Among 11 crystals of space group P4/mmm, one with a transverse speed of sound of 1.7 km/s (tolerance 0.1 km/s) is sought. Each candidate is calculated in turn with PBEsol in Quantum ESPRESSO. From earlier calculations, the candidates have the following volumes per atom.

| candidate | volume per atom (Å³) |
|---|---|
| Mg4GePb | 23.9 |
| TiAl2Pt | 15.0 |
| NiCu | 10.7 |
| CoNiSi4 | 12.6 |
| SrCaPCl | 26.1 |
| Na2IBr | 29.8 |
| SrCaTe2 | 33.7 |
| SrFeO2 | 12.8 |
| Hf3TiN4 | 11.0 |
| HfTa3C4 | 11.2 |
| K2HF | 19.6 |

Earlier results for crystals of space group P4/mmm show that those with a larger volume per atom mostly have a lower transverse speed of sound. This guides the choice.

The first candidate is CoNiSi4, with a transverse speed of sound of 4.1 km/s.

To come down, the search turns to a larger volume per atom: Na2IBr (volume per atom 29.8 Å³) yields 1.7 km/s.

So this crystal is the one sought.